For Mg3Zn2Cd3O8 (Pmm2), the aim was to find the biaxial strain in the (001) plane at which the density came to 6.340 g/cm³, to within 0.020 g/cm³. This was done by calculations with MACE-MPA-0, using MACE 0.3.16. Calculations could be performed at -3, -1.5, 0, +1.5 and +3 %, and at these settings alone.

The search began at 0 %, where the value came out at 6.132 g/cm³. So far the result had been too low. It is known that stretching a crystal usually lowers its density. The search therefore moved to −3 %, and this gave 6.339 g/cm³. Since the value was within the tolerance, the search concluded, having required two runs in all.